Finding the right strain along the line at right angles to a shortest lattice vector under uniaxial stress for the mean nearest-neighbour distance of GeBiSbTe4 (single layer)

Our aim was to tune the strain along the line at right angles to a shortest lattice vector under uniaxial stress until the mean nearest-neighbour distance of GeBiSbTe4 (single layer) came within 0.001 Å of 3.005 Å. All runs were done in UPET with PET-MAD-S 1.6. Our choice was restricted to the settings we could actually run, which were 0, +1, +2 and +4 %.

At 0 %, the result is 2.992 Å.

Our current value is too low. From physics we expect that stretching a crystal usually moves its atoms apart. Following that, we chose +2 %, and it gave 2.999 Å.

Following a straight line through the two latest points, the target should be at roughly +3.7 %. At +4 %, the closest setting available, we get 3.005 Å.

This is close enough to 3.005 Å, and we are done after three runs.